Calculations with PBEsol, run in VASP, were used to find the share of As replaced by Sb that brings the lattice parameter a of Al5As4P (Imm2) to 4.22 Å, allowing a deviation of 0.01 Å. Calculations for this entry are available only at 0, 25, 50, 75 and 100 %.

The search begins at 25 %, where the result is 4.06 Å. That falls short of the target, but one run alone does not reveal the direction to take. A second run at 0 % yields 3.99 Å.

By a linear estimate from the last two runs, the target should lie near 82 %. Using the closest available setting, 75 %, gives 4.19 Å. Still short of the target after a step in the right direction, the next run goes on to 100 % and gives 4.26 Å. The search ends without a setting inside the tolerance. The target of 4.22 Å lies between the results for 75 % and 100 %, which are neighbours among the available settings, but both miss it. The closest is 75 %, with 4.19 Å. Interpolating linearly between them places the target at roughly 86 %.